You wanted to know which of the 9 crystals of space group Cmmm has a density of 7.49 g/cm³, within 0.30 g/cm³. Since the density has to be calculated for one candidate at a time, I ran them one after another with WC in SIESTA.

The mean atomic mass, which did not need calculating, is given for each candidate in the table below.

```
candidate   mean atomic mass (u)
Ta5CrC6                    85.73
Ta5MoC6                    89.40
Ta2O5                      63.13
Hf2VWO8                    59.98
HfNb5N6                    60.59
ZrHfCo4Si4                 61.78
Al3In                      48.94
SnSiO4                     35.13
Ta5WC6                     96.72
```

For crystals of space group Cmmm, earlier results show the mean atomic mass and density mostly rise together: where the mean atomic mass is higher, the density is mostly higher as well. That guided the choice.

I started with Al3In, whose density came out at 4.33 g/cm³.

That is too low, so next I took a crystal with a higher mean atomic mass: Ta2O5, whose mean atomic mass is 63.13 u. It gave 7.61 g/cm³.

This is therefore the crystal the search was meant to find, reached after two runs.